Search over share of W replaced by Mo for a wanted Young's modulus in WO3 (P6/mmm)

Which share of W replaced by Mo brings the Young's modulus of WO3 (P6/mmm) to 243.03 GPa within 2.00 GPa? SevenNet-l3i5 runs in SevenNet 0.13.0 decide it. Runs are possible only at 0, 33.3, 66.7 and 100 %.

Beginning at 0 %: 251.79 GPa. Since the first run already sat at an end of the range and came out too high, the search can only move the other way. 66.7 % gives 232.51 GPa. By a linear estimate the target lies at about 30 %. Next run at 33.3 %, the nearest setting: 243.38 GPa. This lies within tolerance. No further runs are needed.